Finding the biaxial strain in the (0001) plane at which the density of Zr6TiN7 (R-3m) is 6.936 g/cm³, within 0.006 g/cm³, took several PET-OMat-S calculations in UPET, which I describe below. Bear in mind that the calculations can be set up at 0, +0.5, +1 and +1.5 % and at no other settings.

To begin with I tried 0 %, which gave 6.978 g/cm³. The value so far was too high, and since stretching a crystal usually lowers its density, the next setting had to lie on the side that corrects this. I chose +1 %, which gave 6.900 g/cm³.

On a straight line through the previous two points the target falls at about +0.54 %. Taking the nearest setting, +0.5 %, gave 6.939 g/cm³. Since this lies within the tolerance, the search was complete after three runs.

All of the runs described so far are listed below, from first to last.

| strain (%) | density (g/cm³) |
|---|---|
| 0 | 6.978 |
| 1 | 6.900 |
| 0.5 | 6.939 |